A target band gap among sheets that contain germanium

This brief searches 8 sheets that contain germanium for a band gap of 1.252 eV within 0.030 eV. Candidates are calculated one by one with r2SCAN+D3(BJ) in the unnamed code.

Earlier calculations supply the mean nearest-neighbour distance for the candidates, tabulated here.

```
candidate          form  mean nearest-neighbour distance (Å)
GeSbTe3    single layer                                2.653
GeAsSe     single layer                                2.389
TiGeTe6    single layer                                2.782
InGeTe3    single layer                                2.629
GeSn2Se5S      3 layers                                2.587
Ge3As2P        2 layers                                2.390
GeBiTe3        3 layers                                2.668
GeSnS4         3 layers                                2.260
```

Earlier results for sheets that contain germanium show that those with a larger mean nearest-neighbour distance mostly have a smaller band gap, which guides the choice.

The search starts with GeSn2Se5S, which gives 0.663 eV.

Below target. Next is Ge3As2P, whose mean nearest-neighbour distance is smaller, at 2.390 Å. It returns 1.234 eV.

This crystal is the one sought, and the search ends.